The task: find the biaxial strain in the (001) plane at which BaSrBi (I4/mmm) has an in-plane stress of 0.289 GPa, within 0.070 GPa. We use PBEsol in Quantum ESPRESSO 7.5 for each run. The calculations can be done at -2, -1, +1 and +2 %. No other settings are available.

At −1 %, the first run gives −0.306 GPa. With the value too low, we look to what we know: more stretching needs more tensile stress. This points to +1 %, which gives 0.319 GPa.

The search ends here, after two runs, since this result meets the target within the tolerance. For exactly 0.289 GPa, we would need about +0.90 %, by interpolation between the runs.